**Selecting among crystals that contain oxygen by their minimum direct gap**

Using r2SCAN in VASP, we went through 9 crystals that contain oxygen one candidate at a time, looking for one with a minimum direct gap of 3.34 eV, within 0.10 eV.

Earlier calculations give the formation energy for every candidate, as summarised in the following table.

```
candidate         formation energy (eV/atom)
Lu2ScAlO6 (I4/m)                     -3.5795
LaY5Al2O12 (Cm)                      -3.7765
MgZn4O5 (I4/mmm)                     -1.8540
YTaO4 (Cmmm)                         -3.4525
SiGeO4 (I-4)                         -2.3980
TaInO4 (P2/c)                        -2.6572
CdMoSnO6 (P312)                      -1.7839
Li2SnTeO6 (R3)                       -1.7944
ZnSnO3 (R-3)                         -1.7502
```

Among crystals that contain oxygen, a higher formation energy has mostly gone together with a smaller minimum direct gap in earlier results. This trend guides which candidate we try next. Calculating SiGeO4 first, we find a minimum direct gap of 5.50 eV. Since the value is too high, the next candidate should have a higher formation energy. We chose ZnSnO3, with -1.7502 eV/atom, and found 2.23 eV. From a linear estimate based on the last two results, the target corresponds to a formation energy near -1.9701 eV/atom. The closest remaining candidate is MgZn4O5 (-1.8540 eV/atom), which yields 3.20 eV. In short, the search comes up empty. Judging by the results so far and the rule we followed, the wanted crystal should have a formation energy between -2.3980 eV/atom and -1.8540 eV/atom, but the candidates not yet computed all lie outside this range. The closest value we obtained was 3.20 eV, for MgZn4O5.